### Selection by minimum direct gap among crystals of four elements

rev-vdW-DF2 calculations in VASP, one candidate at a time, seek a minimum direct gap of 1.288 eV (within 0.050 eV) among 11 crystals of four elements.

The formation energy of each candidate is known from earlier calculations:

```
candidate,structure,formation energy (eV/atom)
W3MoTe2Se6,Pm,-0.4523
HfPt2SnS8,P2/m,-0.7632
Zn4SnTeSe4,R3m,-0.3868
Ge2Sn2TeS3,Pm,-0.3562
WMoTe3S,Imm2,-0.3179
GaB4As2N3,Cm,-0.2022
TaPb2BiO6,Pmm2,-1.8523
MgTi2GeO6,R3,-2.7708
ZrSn4Se2S8,P3m1,-0.7099
Ge4TeSeS2,Pmm2,-0.2050
ZnGe2Sn3O6,P4mm,-1.3009
```

Earlier results for crystals of four elements show that a higher formation energy mostly goes with a smaller minimum direct gap. This guides the choice among the candidates.

The first candidate is MgTi2GeO6, with a minimum direct gap of 2.001 eV. To bring the value down, ZnGe2Sn3O6 with a higher formation energy (-1.3009 eV/atom) is calculated next: 1.294 eV. The result is within the tolerance, and this crystal is the one sought.